# Determination of the pressure at which SiGeSn2 (P-4m2) reaches a target lattice parameter a

This search determines the pressure that brings the lattice parameter a of SiGeSn2 (P-4m2) to 4.336 Å, within 0.007 Å. Calculations use PBE+D3 and are performed in VASP. Runs are available only at the following settings: 0, 1.5, 3, 4.5 and 6 GPa.

The first run is made at 1.5 GPa and gives 4.296 Å. The current result is too low. It is known that pressure usually shortens the lattice parameters. Accordingly, 0 GPa is chosen next. Result: 4.335 Å. The tolerance is met. No further runs are made.